Among 16 crystals that contain indium, a crystal with a minimum direct gap of 0.875 eV within 0.090 eV is sought. The candidates are calculated one after another with PBEsol+D3 in GPAW. The calculations were carried out on structures that had already been relaxed with PBE+D3(BJ).

Each candidate's mean atomic mass, already known, is given in the table below.

```
candidate	mean atomic mass (u)
InClO (Pmmn)	55.4
InBr3 (C2/m)	88.6
GaIn3S4 (P3m1)	67.8
In4Se3S (P3m1)	91.0
GaIn2Se3 (C2/m)	89.4
GaInTeSe (R3m)	97.8
InSe (C2/m)	96.9
GaInS2 (R3m)	62.2
GaInSe2 (P-6m2)	85.6
In6Te2Se3S (Cm)	101.1
In2SeS (P3m1)	85.2
InTe (R3m)	121.2
InS (R3m)	73.4
GaIn3Se4 (Cm)	91.3
In2SeS (P-3m1)	85.2
In8Se5S3 (P3m1)	88.1
```

Earlier results indicate that, within crystals that contain indium, the minimum direct gap mostly falls as the mean atomic mass rises: those with a higher mean atomic mass have a smaller minimum direct gap. The search was directed on this basis.

The first candidate is InClO, for which a minimum direct gap of 2.570 eV is obtained.

The value is too high, and GaIn3Se4, having a higher mean atomic mass of 91.3 u, is therefore examined. It gives 0.236 eV.

To raise the result, a crystal with a lower mean atomic mass is selected: InS (73.4 u). Its calculation yields 0.628 eV.

Linear estimation based on the previous two results points to a mean atomic mass of about 62.1 u. Accordingly, GaInS2, with 62.2 u, is calculated next, giving 0.837 eV.

The target of 0.875 eV is reached within the tolerance, and the search was completed after four runs with this crystal.